We seek a crystal among 13 crystals that contain cadmium with a band gap of 0.5 eV, within 0.1 eV. The band gap is computed for one candidate at a time. The calculations use PBEsol in GPAW 26.7.0. The geometry of each crystal was first relaxed with PBE.

The following table shows the mean atomic mass for each candidate. These values are known in advance.

```
candidate	mean atomic mass (u)
Cd2AsBr (P3m1)	95
CdS (wurtzite)	72
CdOs4PbB4 (Cmmm)	112
CdAg (R-3m)	110
CdCo2Hg (Heusler)	108
MgCd2Te3 (P3m1)	105
MnCdS2 (C2/m)	58
Cd2TeS (P3m1)	96
ZnCd3Se4 (P3m1)	90
Cd2P3Cl (C2/c)	59
MgCdGe2O6 (R3)	38
CdSiO3 (C2/m)	38
ZnCd2Se2S (Cm)	80
```

For crystals that contain cadmium, mean atomic masses and band gaps mostly move in opposite directions in earlier results. So a higher mean atomic mass points to a smaller band gap. The choice follows this rule.

The first candidate is Cd2P3Cl. Its band gap comes out as 1.1 eV. The value is too high. We choose ZnCd2Se2S, whose mean atomic mass is higher, at 80 u. It returns 0.7 eV. The linear estimate from the last two results is a mean atomic mass of about 90 u. The closest remaining candidate is ZnCd3Se4, with 90 u. Its result is 0.4 eV. This crystal is the one we were looking for. The search ends.